**Tuning the volume per atom of CeFeCoGe2 (I-4m2) through the biaxial strain in the (001) plane**

The biaxial strain in the (001) plane is varied until the volume per atom of CeFeCoGe2 (I-4m2) lies within 0.03 Å³ of 16.34 Å³. The volume per atom is obtained with PET-OMat-S in UPET. Only the settings -1, 0, +1 and +2 % are available for calculation.

The first run, at 0 %, gives 16.51 Å³. The last result was too high. The relevant physical fact is that stretching a crystal usually gives it more volume. Accordingly, −1 % was chosen next. This run gave 16.33 Å³. The target is met within the tolerance. The search ends with this run.